**SrO (rock salt): setting the volume per atom by means of pressure**

Calculations with PBEsol in CP2K are carried out at several settings of pressure in order to determine where the volume per atom of SrO (rock salt) reaches 15.4 Å³, within 0.1 Å³. The set of admissible settings is restricted to 0, 3, 6 and 12 GPa.

A first calculation is carried out at 0 GPa. It gives 17.0 Å³.

The present value is too high. As pressure lowers the volume per atom, the appropriate next setting is 6 GPa. The calculation at this setting gives 16.1 Å³.

On a linear estimate from the last two runs, the target lies near 10.7 GPa. The closest setting available is 12 GPa, and the result there is 15.3 Å³.

This value agrees with the target of 15.4 Å³ within the tolerance, so no further run is required.